Target: a band gap of 3.0 eV, within 0.1 eV, among 10 crystals of space group P2_1/c. Each candidate is calculated separately with PBEsol in Quantum ESPRESSO 7.5. Lattice parameters and atomic positions come from an earlier relaxation with PBE.

The following table gives the mean atomic mass, known beforehand, for every candidate.

| candidate | mean atomic mass (u) |
|---|---|
| HfTiO4 | 48.39 |
| HfSiO4 | 45.10 |
| ZrO2 | 41.07 |
| WO2 | 71.95 |
| FeTeS | 71.83 |
| CdCoSb4 | 109.73 |
| WO3 | 57.96 |
| CoSb2 | 100.82 |
| Sr2ZrHfO6 | 54.09 |
| NbWO4 | 56.79 |

Earlier results for crystals of space group P2_1/c show that those with a higher mean atomic mass mostly have a smaller band gap. This guides the choice of candidates.

1. Run 1: HfTiO4, band gap 2.1 eV.
2. Below target, so the next choice is ZrO2, with a lower mean atomic mass of 41.07 u. It yields 3.6 eV.
3. By a linear estimate, the target corresponds to a mean atomic mass of roughly 44.00 u. Of those left, HfSiO4, at 45.10 u, is the closest and yields 3.1 eV.

This is within the tolerance of the target, so this crystal is the one sought.